Pressure needed for a given minimum direct gap in Zn2Al2O5 (P6_3/mmc)

At which pressure does the minimum direct gap of Zn2Al2O5 (P6_3/mmc) reach 2.442 eV, within 0.010 eV? Calculations with PBE in ABINIT answer this. Before these calculations, the structures had been relaxed with PBEsol. The runs are limited to 0, 4, 8 and 12 GPa.

The search begins with a run at 0 GPa, which gives 2.229 eV.

The first run sat at the edge of the available settings. Its value came out too low. All remaining candidates lie on one side, and 4 GPa is next. It yields 2.305 eV.

A linear estimate from the last two runs points to about 11.2 GPa. We run at 12 GPa, the closest setting available. The result is 2.443 eV.

This is within the tolerance of the target, 2.442 eV. The search ends here, after three runs.